# Finding the pressure that gives Mg2ZnC3N6 (C2/m) a target lattice parameter a

For Mg2ZnC3N6 (C2/m) we ask which pressure gives a lattice parameter a of 5.351 Å within 0.020 Å. The answer comes from a series of MACE-MPA-0 calculations carried out in MACE 0.3.16. The available settings are 0, 4, 8 and 16 GPa, and no others can be used for a run.

The first run, at 0 GPa, gives 5.775 Å. The value so far is too high. Since pressure usually shortens the lattice parameters, the next run uses 8 GPa, which gives 5.537 Å. The linear estimate from the two latest results is about 14.3 GPa. The closest setting to that is 16 GPa, which gives 5.363 Å. This matches the target of 5.351 Å within the tolerance, so the search stops after three runs.

Here are the runs from this section once more, in the order in which they were done.

| pressure (GPa) | a (Å) |
|---|---|
| 0 | 5.775 |
| 8 | 5.537 |
| 16 | 5.363 |